# Determination of the biaxial strain in the (10-10) plane at which NaZr2BiO6 (R3) attains a prescribed mean nearest-neighbour distance

For NaZr2BiO6 (R3), the biaxial strain in the (10-10) plane is sought at which the mean nearest-neighbour distance equals 2.1132 Å within a tolerance of 0.0004 Å. The calculations are done with PBEsol in the unnamed plane-wave code. A run may be performed at each of the settings -2, -1, 0, +1 and +2 %, but at no other setting.

Starting at -1 %, the calculation gives 2.1064 Å.

With the value too low, the choice of the next setting follows from physics: stretching a crystal usually moves its atoms apart. The run at +1 % gives 2.1130 Å.

The target is thus met within the tolerance, and the search concludes after two runs.